**Searching over the biaxial strain in the (001) plane for a wanted in-plane stress of ZnS (zinc blende)**

Here we search for the biaxial strain in the (001) plane that gives ZnS (zinc blende) an in-plane stress of 1.2 GPa, to within 0.3 GPa. The calculations are done with Stillinger-Weber, using LAMMPS 22 Jul 2025. We cannot choose any setting we like here. The only ones we can run are -3, -1.5, +1.5 and +3 %.

We begin at -1.5 %. This first run gives -1.6 GPa. At this point the result is too low. Here a basic fact helps us: more stretching needs more tensile stress. Following it, we choose +3 % for the next run and obtain 2.6 GPa. If we draw a straight line through the last two results, it meets the target at roughly +1.5 %. We take the closest available setting, +1.5 %, and get 1.2 GPa. Because this is within the tolerance, the search is finished after three runs.